**Share of Ge replaced by Si and the transverse speed of sound of Ge5SnN8 (Pm)**

The search described here concerns the share of Ge replaced by Si at which the transverse speed of sound of Ge5SnN8 (Pm) attains 3.766 km/s, allowing a deviation of 0.050 km/s. It relies on calculations with PET-OMat-S+D3(BJ), run in UPET. For this purpose, computations are limited to the values 40, 60, 80 and 100 %.

An initial calculation at 100 % yields 4.672 km/s. A result above the target at the outermost setting leaves only one direction open for the search. The calculation proceeds to 80 %, which gives 4.250 km/s. According to a linear estimate from the last two runs, the target lies at about 57 %. The calculation is carried out at 60 %, the nearest available setting, and produces 4.121 km/s.

Although the previous step moved toward the target, it fell short. The search continues further at 40 %, which yields 3.732 km/s. The result is therefore close enough to the target of 3.766 km/s, and the search ends after four runs. The exact target of 3.766 km/s would, according to interpolation between the runs, be attained at about 41.7 %.

For reference, the runs are tabulated below in the order of their execution.

<table>
<tr><th>share replaced (%)</th><th>transverse speed of sound (km/s)</th></tr>
<tr><td>100</td><td>4.672</td></tr>
<tr><td>80</td><td>4.250</td></tr>
<tr><td>60</td><td>4.121</td></tr>
<tr><td>40</td><td>3.732</td></tr>
</table>